Task: find the share of Co replaced by Pd at which the net spin moment per atom of Co4Ag5Sn3 (P3m1) reached 0.149 μB, within 0.010 μB. Calculations were run with PBEsol in VASP 6.6.1. Runs were possible only at 0, 25, 50 and 75 %.

The series began at 0 %, with a result of 0.353 μB. The first run had used a setting at one end of the range, and its result was too high. Only settings on one side were left, so 25 % came next. It gave 0.324 μB. The last step went the right way but not far enough, so the next run was at 50 %, further on. It gave 0.243 μB. A straight line through the last two runs reached the target at about 79 %. The nearest available setting was 75 %, which gave 0.152 μB. The search ended here, since the result was inside the tolerance. Total: four runs.